The runs below search for the biaxial strain in the (010) plane that gives W3MoSe8 (Pmm2) a strain normal to the plane of 0.3 %, allowing 0.1 % either way. They were done with PBE+D3(BJ) in GPAW 26.7.0. The settings covered by the runs are -1.5, -0.75, +0.75 and +1.5 %. No other settings can be checked with this data.

A first run is made at −1.5 %. It gives 0.6 %. At this point the value is too high. The search continues on the side given by the fact that a crystal that is stretched in a plane usually gets thinner across it, which leads to −0.75 % and a result of 0.3 %. This is within the tolerance, and the search ends after two runs.